### Determination of the share of Se replaced by S at which In2TeSe (single layer) attains a specified mean nearest-neighbour distance

The question considered is which share of Se replaced by S brings the mean nearest-neighbour distance of In2TeSe (single layer) to 2.6295 Å, with a tolerance of 0.0040 Å. It is answered by PBEsol calculations in GPAW. The search is restricted to the computed settings, namely 0, 33.3, 66.7 and 100 %.

The run at 100 %, the first of the series, gives 2.6183 Å. A value that is too low at the outermost setting leaves only one direction open. This was the outcome of the first run, and the search continued with 33.3 %, which gave 2.6680 Å. With the target enclosed by the runs at 33.3 % and 100 %, the next calculation is at 66.7 %, which gives 2.6391 Å. No setting meets the tolerance. The target of 2.6295 Å lies between the results for the neighbouring settings 66.7 % and 100 %, but neither is close enough. The closer of the two is 66.7 %, with 2.6391 Å. A straight line between the two results reaches the target at about 82 %.